Here the task was to find, among 11 crystals that contain arsenic, a crystal with a band gap of 1.347 eV (tolerance 0.070 eV). We worked through them one by one with r2SCAN+D3(BJ) calculations in GPAW. The structures we used had already been relaxed with PBEsol, a different method from the one used here.

The table below gave the mean atomic mass of each candidate, known before the search started.

```
candidate,mean atomic mass (u)
In3As2P (P6_3mc),87.5
In2AsN (Pmc2_1),79.6
Al3GaSb2As2 (P-4m2),68.0
GaTlAsP (Pmm2),95.0
AlAsO4 (I-4),27.7
Au3AsS3 (R3c),108.9
In4SbAsP2 (Pmm2),89.7
Al2InAsP2 (Imm2),50.9
Mg3As2 (P-3m1),44.6
In3As2P (P3m1),87.5
Ga2InAs2P (I-4m2),72.5
```

We relied on a trend from earlier results for crystals that contain arsenic: a higher mean atomic mass mostly came with a smaller band gap.

First up was In2AsN. Its band gap was 0.000 eV.

The value was too low. Next came Al3GaSb2As2, a crystal with a lower mean atomic mass (68.0 u), and it gave 1.261 eV.

It was too low, so we went for a crystal with a lower mean atomic mass. That was Mg3As2, at 44.6 u, and it came out at 1.370 eV.

That matched the target of 1.347 eV, and the search ended after three runs.